# SnO2 (rutile): control of the density by variation of the biaxial strain in the (001) plane

The biaxial strain in the (001) plane at which the density of SnO2 (rutile) reaches 6.53 g/cm³, within 0.01 g/cm³, is determined from calculations with PBE in VASP. Only the settings -1, 0, +1 and +2 % could be sampled in the runs.

The search is started at 0 %, which yields 6.62 g/cm³. Because stretching a crystal usually lowers its density, and the current value is too high, the search was moved to +1 %. There, 6.53 g/cm³ was obtained. This result meets the target within the tolerance. The search was accordingly concluded, two runs having been made in all.